We sought the pressure at which the mean nearest-neighbour distance of AlB5P6 (Amm2) reaches 1.8734 Å, within 0.0020 Å. The mean nearest-neighbour distance was calculated with rev-vdW-DF2 in VASP. Only 0, 1.5, 3 and 6 GPa are available as settings for the runs.

A first calculation at 0 GPa yields 1.8902 Å.
It is known that pressure usually brings the atoms closer together. The result so far was too high, so the next setting was 1.5 GPa. This gave 1.8845 Å.
A straight line through the last two runs points to about 4.4 GPa. The run at 3 GPa, the nearest setting, gives 1.8789 Å.
The value moved toward the target but did not reach it. The next run, at 6 GPa, gives 1.8702 Å.
No setting met the tolerance. The target of 1.8734 Å lies between the results for 3 GPa and 6 GPa, which are neighbouring settings, but neither result is close enough. The closest is 6 GPa, with 1.8702 Å. A straight line between the two results reaches the target at about 4.9 GPa.